**Finding the pressure that gives Ni7IrSi8 (Cm) the right mean nearest-neighbour distance**

The aim here is to find the pressure at which the mean nearest-neighbour distance of Ni7IrSi8 (Cm) reaches 2.2687 Å, within 0.0009 Å. Calculations with PBEsol in GPAW 26.7.0 provide the answer. Runs are available at 0, 2, 4 and 6 GPa and at no other settings.

The first run, at 0 GPa, gives 2.2862 Å. It is known that pressure usually brings the atoms closer together. Since the value found so far is too high, the search shifts accordingly to 2 GPa, where the result is 2.2802 Å.

Fitting a straight line to the last two points puts the target near 5.8 GPa. At 6 GPa, the nearest setting available, the result is 2.2682 Å. With that, the target of 2.2687 Å is met within the tolerance, and three runs turned out to be enough.